### Finding the biaxial strain in its plane that gives ReMo2Se3S3 (single layer) a chosen density of states near the Fermi level

Here we search for the biaxial strain in its plane that brings the density of states near the Fermi level of ReMo2Se3S3 (single layer) to 0.47 states/eV per atom, to within 0.01 states/eV per atom. Each trial is a calculation with PBE in GPAW. Only -2, -1, 0, +1 and +2 % are available as settings for the runs, and any answer must be chosen from among them.

A first run at -2 % gives us 0.52 states/eV per atom. Since the first run sat at the edge of the available settings and its value was too high, all remaining candidates lie on one side. Of these, 0 % comes next, and it gives 0.44 states/eV per atom.

From a linear estimate based on the latest two runs, the target should be reached at about -0.7 %. We choose -1 % as the nearest setting and obtain 0.48 states/eV per atom. This is close enough to 0.47 states/eV per atom to count as a match, so no further runs are needed. In total we made three runs.